# Finding the biaxial strain in the (0001) plane that gives AlInO3 (P6_3/mmc) a chosen volume per atom

For AlInO3 (P6_3/mmc), I searched for the biaxial strain in the (0001) plane that gives a volume per atom of 11.02 Å³ within 0.02 Å³, using calculations with PET-OMAD-S in UPET 0.3.1. I could only run the calculations at -1.5, -0.75, 0, +0.75 and +1.5 %.

For a starting point I chose -0.75 %. This gave 10.84 Å³.

The value so far was too low. Since stretching a crystal usually gives it more volume, I moved to +0.75 %, which gave 11.03 Å³.

The result is within the tolerance, which ended the search after two runs.

If I interpolate between the runs, exactly 11.02 Å³ would be reached at about +0.671 %.